Here is a search problem. Which of these 11 crystals of space group Cm has a volume per atom of 10.9 Å³ to within 0.8 Å³? We answer it with VASP 6.6.1 at the PBEsol level, one candidate after another. To guide the choice, we use the mean atomic mass, which is known for all candidates:

| candidate | mean atomic mass (u) |
|---|---|
| SiSn2Pb | 118.18 |
| FePd5 | 97.99 |
| Pb2TeSe | 155.24 |
| MgZnCd3O5 | 50.69 |
| Sc2Zn2AlInO8 | 35.03 |
| AlGaPN | 35.42 |
| Al5Ga3As4N4 | 43.74 |
| Sc3Al3In2N8 | 34.84 |
| Zn2Cd2SeS3 | 66.34 |
| BaSr3Cu4O8 | 48.90 |
| Al3In3P2N4 | 45.28 |

This trend holds for crystals of space group Cm in earlier results: a higher mean atomic mass mostly comes with a larger volume per atom. It helps us decide which candidate to try.

First up is Al3In3P2N4, with a result of 15.5 Å³. Too high a result points to a lower mean atomic mass, and Sc3Al3In2N8, at 34.84 u, is calculated next, yielding 10.8 Å³. This crystal fits the target, and the search is done.